**The mean nearest-neighbour distance of AlIr (CsCl type) as a function of pressure, with a search for a target value**

I look for the pressure at which the mean nearest-neighbour distance of AlIr (CsCl type) comes to 2.573 Å, within 0.001 Å, using AM05 in VASP 6.6.1. I could only run the calculations at 0, 2, 4, 6 and 8 GPa.

My first run is at 2 GPa and yields 2.579 Å. Because pressure usually brings the atoms closer together and the current value is too high, the next setting to try is 4 GPa. It gives 2.573 Å. This falls within the tolerance, so I ended the search.